This search looks for the biaxial strain in the (0001) plane at which the band gap of LaYO3 (P3m1) equals 3.93 eV, to within 0.01 eV. All runs are done with PBE in GPAW. Only 0, +1, +2 and +3 % are possible as settings for the runs.

The first run, at 0 %, gives 4.04 eV.

An end setting was tried first, and the value it gave lies above the target. The remaining candidates are therefore all on one side. +2 % is next and yields 3.93 eV.

That meets the target within the tolerance, so the search finishes with two runs.